# Picking one of the crystals that contain barium by its volume per atom

Our goal is a crystal with a volume per atom of 12.96 Å³, within 0.70 Å³, among 15 crystals that contain barium. With SevenNet-l3i5 in SevenNet 0.13.0, we calculate one candidate at a time until we find one. The following table shows the known mean atomic mass of all candidates.

```
candidate            mean atomic mass (u)
Ba3CaSi8 (Cmmm)                      56.4
RbBaFe4As4 (Cmmm)                    74.6
Ba2Ca2TiRuO8 (Amm2)                  45.1
BaCNClO (P2_1/m)                     43.0
BaTe (rock salt)                    132.5
BaSrHfTiO6 (I-4)                     54.7
BaSrHfSnO6 (P4_2/m)                  61.8
BaCaNb2O6 (Amm2)                     45.9
BaZrPb2Se7 (Imma)                   108.7
Ba2ZrNbO6 (Fm-3m)                    55.5
BaPd2As2 (I4/mmm)                   100.0
Ba2LiReO6 (Fm-3m)                    56.4
BaTi2SnO6 (Fm-3m)                    44.8
BaSrZrTiO6 (Pmm2)                    46.0
Ba3SrNb2O9 (P-3m1)                   55.3
```

Since earlier results for crystals that contain barium show that those with a higher mean atomic mass mostly have a larger volume per atom, we let the mean atomic mass guide our choice.

As a first candidate we take BaPd2As2, which gives 21.94 Å³. Because the value is above the target, we look for a lower mean atomic mass and take RbBaFe4As4 (74.6 u). Its result is 20.30 Å³. Too high. A crystal with a lower mean atomic mass should bring us closer, so we try BaSrHfTiO6 with 54.7 u, which gives 13.57 Å³. This is the crystal we wanted, found after three runs.